This section searches 8 crystals of space group Cmc2_1 for a crystal with a band gap of 1.51 eV, to within 0.07 eV. Each candidate in turn is calculated in GPAW 26.7.0 with revPBE. Before these calculations, all structures were relaxed with PBE. Already available for all candidates is the mean atomic mass, listed in the following table.

<table>
<tr><th>candidate</th><th>mean atomic mass (u)</th></tr>
<tr><td>Ge2N2O</td><td>38</td></tr>
<tr><td>Cs2Te3</td><td>130</td></tr>
<tr><td>MgTi2O5</td><td>25</td></tr>
<tr><td>Cs2TeSe2</td><td>110</td></tr>
<tr><td>MgGeO2</td><td>32</td></tr>
<tr><td>MnS</td><td>43</td></tr>
<tr><td>Cs2Se3</td><td>101</td></tr>
<tr><td>ZnGeO2</td><td>43</td></tr>
</table>

In the search that follows, one guide is the trend seen earlier for crystals of space group Cmc2_1: where the mean atomic mass is higher, the band gap is mostly smaller. Calculated first, Cs2Te3 has a band gap of 0.56 eV. This is too low, so a crystal with a lower mean atomic mass comes next: Cs2TeSe2, with 110 u. It gives 0.85 eV. Since the value falls short of the target, the search moves to Cs2Se3, whose mean atomic mass of 101 u is lower. Its result is 0.84 eV. With Cs2Se3, the result departs from the target rather than approaching it. This shows that the mean atomic mass is not all that matters, and the search continues. With the last value too low, MnS is taken next, as its mean atomic mass (43 u) is lower. The calculation yields 1.55 eV. That matches the target of 1.51 eV within the tolerance, so this is the crystal that was looked for.